Among 11 crystals that contain aluminium, we look for an effective hole mass of 0.198 mₑ, within 0.020 mₑ, by computing one candidate at a time with LDA (VWN) in FLEUR MaX-R8.1. The geometries stem from an earlier relaxation at the PBE level.

The table below gives the minimum direct gap of every candidate from earlier calculations.

| candidate | structure | minimum direct gap (eV) |
|---|---|---|
| AlSb | zinc blende | 1.101 |
| AlGa2As3 | Imm2 | 0.459 |
| GaAlP2 | P-4m2 | 1.561 |
| YAlGaN3 | P3m1 | 1.491 |
| Al3As2P | I-4m2 | 1.748 |
| Al4SbAs3 | P-43m | 0.641 |
| AlInP2 | P-4m2 | 1.364 |
| LiAlO2 | R-3m | 6.245 |
| Sc5Al3N8 | Pm | 0.365 |
| YAlN2 | P4/mmm | 0.330 |
| YAlInN3 | P3m1 | 1.872 |

The choice follows a trend from earlier results: among crystals that contain aluminium, a larger minimum direct gap mostly comes with a larger effective hole mass.

We start with GaAlP2 and obtain an effective hole mass of 0.253 mₑ. To bring the value down, we move to YAlGaN3, which has a smaller minimum direct gap (1.491 eV). Its result is 0.561 mₑ. The rule of thumb fails for YAlGaN3, whose result lies further from the target. The minimum direct gap alone thus does not determine the result, and we continue. A smaller minimum direct gap should lower the result, so we calculate YAlN2, with 0.330 eV, and find 0.190 mₑ. This makes it the crystal sought, and the search stops here.